Matching a target electron affinity within a set of films that contain sulfur

This search asks which of 14 films that contain sulfur reaches an electron affinity of 2.905 eV, with a tolerance of 0.090 eV. The calculations use PBE in VASP and treat the candidates one by one. We can draw on earlier calculations here, since they give the band gap of every candidate. The table that follows summarizes them.

| candidate | crystal structure | film | band gap (eV) |
|---|---|---|---|
| Si5S2O8(001) | – | 9 Å, S at the surface | 2.909 |
| ZnHgTeS(11-20) | R3m | 6.5 Å | 1.061 |
| TaAgS3(110) | Cmcm | 9.9 Å | 0.240 |
| GaInS3(11-20) | R3c | 6.4 Å | 1.208 |
| CdS(10-10) | wurtzite | 18.1 Å | 1.304 |
| MgS(001) | rock salt | 7.8 Å | 2.736 |
| Rb2S3(100) | Cmc2_1 | 15.1 Å | 1.355 |
| SnPb4S5(11-20) | R-3m | 8.4 Å | 1.199 |
| Cs2S3(100) | Cmc2_1 | 3.9 Å | 1.512 |
| Cd2HgSeS2(11-20) | P3m1 | 4.3 Å | 1.700 |
| Ag2S(100) | Cmcm | 9.2 Å | 1.860 |
| AlCuS2(110) | I-42d | 5.7 Å | 1.135 |
| La4S3N2(100) | Pnnm | 10.2 Å | 1.079 |
| Hg3TeSeS(11-20) | P3m1 | 6.7 Å | 0.728 |

Earlier work on films that contain sulfur shows a trend that helps here, since a larger band gap tends to come with a smaller electron affinity. Following this trend, we can pick the next candidate more sensibly.

We begin with La4S3N2(100), whose electron affinity comes out as 3.206 eV.

This is too high, so we next try a crystal with a larger band gap: Rb2S3(100), whose band gap is 1.355 eV. It gives 3.073 eV.

A linear estimate from the last two results gives a band gap of about 1.704 eV. The closest remaining candidate is Cd2HgSeS2(11-20), at 1.700 eV. The result is 4.083 eV.

Contrary to the rule, Cd2HgSeS2(11-20) takes us further from the target. Clearly the band gap alone does not decide the outcome, so we carry on. To bring the value down toward the target, we pick a crystal with a larger band gap, namely MgS(001) with 2.736 eV. It yields 2.848 eV.

That is close enough to 2.905 eV, which makes this crystal the one we wanted. We needed four runs to find it.